### Finding the thickness of a film with (010) faces that gives W3Si5Ge (Imm2) the wanted density of states near the Fermi level

At which thickness of a film with (010) faces does the density of states near the Fermi level of W3Si5Ge (Imm2) reach 0.363 states/eV per atom, within 0.008 states/eV per atom? We answer this with calculations using PBE in GPAW. The available settings are 4.9, 9.8, 14.6 and 19.5 Å, and runs can only be done at these values.

The first run, at 4.9 Å, gives 0.519 states/eV per atom.
Here is what we know so far: the first run used the end of the range, and its value is too high. The remaining settings all lie on one side of it. Trying 9.8 Å next, we get 0.518 states/eV per atom.
Good direction, but not enough. We try 14.6 Å, further on, which gives 0.453 states/eV per atom.
That was the right direction, but we are still short of the target. Going on to 19.5 Å gives 0.364 states/eV per atom.
That is close enough to the target of 0.363 states/eV per atom, so the search stops here after four runs.